Finding the thickness of a film with (0001) faces that gives Na3Bi (P6_3/mmc) a wanted mean nearest-neighbour distance

This section searches for the thickness of a film with (0001) faces that brings the mean nearest-neighbour distance of Na3Bi (P6_3/mmc) to 3.2461 Å, within 0.0010 Å. All runs use PET-MAD-S 1.6 in UPET. Only the settings 5.6, 8.4, 11.2 and 14 Å are open to us for calculations.

The search starts at 14 Å, where the result is 3.2437 Å.

I start at one end of the range, and the result falls short. This leaves settings on one side only. With 11.2 Å, the value becomes 3.2468 Å. Since the value is within the tolerance, the search ends.